### A screen of crystals that contain cadmium by elastic constant C44

To find a crystal with an elastic constant C44 of 24.8 GPa within 2.0 GPa among 9 crystals that contain cadmium, candidates are calculated one after another with PET-OMAD-S in UPET 0.3.1. For each candidate, the volume per atom is known from earlier calculations and appears in the following table.

| candidate | structure | volume per atom (Å³) |
|---|---|---|
| Zn3CdSe4 | P3m1 | 23.8 |
| Zr4AlCdC2 | P-6m2 | 17.4 |
| BeCdSi2As4 | I-4 | 21.2 |
| CdHgS2 | P-4m2 | 25.0 |
| ZnBeCd4Te4Se2 | P3m1 | 29.2 |
| Cd2PI | P3m1 | 30.9 |
| CdPt3 | Cu3Au type | 15.7 |
| MgCd2Se3 | P3m1 | 27.5 |
| Mg3Cd3Se2S4 | P3m1 | 24.8 |

The choice is guided by earlier results for crystals that contain cadmium: in these, a larger volume per atom mostly comes with a lower elastic constant C44.

The search opens with BeCdSi2As4, at 51.8 GPa.

The next candidate, MgCd2Se3, has a larger volume per atom of 27.5 Å³, chosen because the last result was too high. Its result is 11.9 GPa.

A linear estimate from the last two results places the target near a volume per atom of 25.5 Å³. The closest remaining candidate is CdHgS2 (25.0 Å³), which yields 24.2 GPa.

This is the crystal that matches 24.8 GPa, found after three runs.